The question here is at which biaxial strain in the (001) plane the strain normal to the plane of Sn4Te2SeS (P2/m) reaches 2.1 %, within 0.4 %. I answered it with PET-OMAD-S calculations in UPET. Keep in mind that we can run it at -3, -1.5, +1.5 and +3 %, and at no other setting.

The first run, at +3 %, gave -3.8 %. The value so far is too low. Since a crystal that is stretched in a plane usually gets thinner across it, the next setting belongs on the side that corrects this, so I tried -1.5 %, which gives 2.0 %. That meets the target within the tolerance, so there was no need to go further. In all, the search used two runs.